**CdSiAsCl (P3m1): volume per atom against pressure**

CdSiAsCl (P3m1): vary pressure until the volume per atom is 23.38 Å³ (tolerance 0.10 Å³). Calculated with rev-vdW-DF2 using VASP. Runs are available only at 0, 2, 4 and 6 GPa.

Initial setting 0 GPa, result 25.61 Å³.

2 GPa was chosen next because pressure lowers the volume per atom and the value so far is too high. It gives 24.39 Å³.

A line through the last two results gives about 3.7 GPa. Nearest setting is 4 GPa, result 23.42 Å³.

This is within the tolerance around the target of 23.38 Å³, so the search ends here after three runs.

Summary of all runs above, oldest first:

| pressure (GPa) | volume per atom (Å³) |
|---|---|
| 0 | 25.61 |
| 2 | 24.39 |
| 4 | 23.42 |